### The mean nearest-neighbour distance of CdTe (wurtzite) and the biaxial strain in the (10-10) plane that delivers it

The question is simple: for which biaxial strain in the (10-10) plane does the mean nearest-neighbour distance of CdTe (wurtzite) come to 2.796 Å, within a margin of 0.001 Å? Calculations with LDA in CP2K supply the answer. Only certain settings are open to the calculations here, namely 0, +1, +2 and +3 %.

At 0 %, the starting point, the result is 2.793 Å. So far the value is too low. Since stretching a crystal usually moves its atoms apart, the next setting to try is +2 %, which gives 2.800 Å. The linear estimate from the two latest runs is about +0.9 %. Running at +1 %, the nearest possible setting, gives 2.796 Å. Close enough to the target of 2.796 Å, that result ends the search.

Below, the runs are listed one by one, in the same order as they were performed.

| strain (%) | mean nearest-neighbour distance (Å) |
|---|---|
| 0 | 2.793 |
| 2 | 2.800 |
| 1 | 2.796 |